Which strain along [010] under uniaxial stress brings the volume per atom of Ge2N2O (Cmc2_1) to 13.92 Å³, within 0.02 Å³? Calculations with PBEsol in the unnamed code can answer this. Please keep in mind that only -2, -1, 0, +1 and +2 % can be computed. Intermediate settings are not accessible.

At -1 %, the calculation gives 13.75 Å³.

Because stretching a crystal usually gives it more volume, and the current value is too low, the appropriate next step is 0 %. The run there gives 13.86 Å³.

Drawing a straight line through the two most recent points puts the target near +0.5 %, so the next run is at +1 %, the closest setting available, and it yields 13.96 Å³.

The target of 13.92 Å³ falls between the results obtained at the neighbouring settings 0 % and +1 %. Neither is within the tolerance, so no setting is found. The closest result is the one for +1 %, namely 13.96 Å³. A linear estimate between the two points gives about +0.6 %.